We looked for the strain along [0001] under uniaxial stress at which the density of HfCuN2 (P3m1) comes to 9.932 g/cm³, give or take 0.010 g/cm³. All runs were done with PET-MAD-S 1.6 in UPET. The available runs cover -4.5, -3, -1.5 and 0 %, and nothing in between or beyond.

A first calculation at 0 % comes out at 9.736 g/cm³. So far the result is too low. We know that stretching a crystal usually lowers its density, so the search moves to -3 %. That run gives 9.862 g/cm³.

Drawing a straight line through the last two results puts the target near -4.7 %. The nearest setting we can use is -4.5 %, with a result of 9.928 g/cm³. This lands within the tolerance around the target of 9.932 g/cm³, so no further runs are needed.